For Cu2AgAu (Pmm2), the biaxial strain in the (001) plane required for a mean nearest-neighbour distance of 2.683 Å within 0.002 Å is located by successive EAM runs in LAMMPS 22 Jul 2025. Calculations are available only at the following settings: -1, -0.5, 0, +0.5 and +1 %.

An initial run at +0.5 % gives 2.713 Å. The current value is too high. Since stretching a crystal usually moves its atoms apart, the next run uses 0 % and gives 2.703 Å. From a straight line through the last two runs, the target lies at about -1.00 %. The run at -1 %, the closest available setting, gives 2.682 Å. This lies within the tolerance, and the search ends.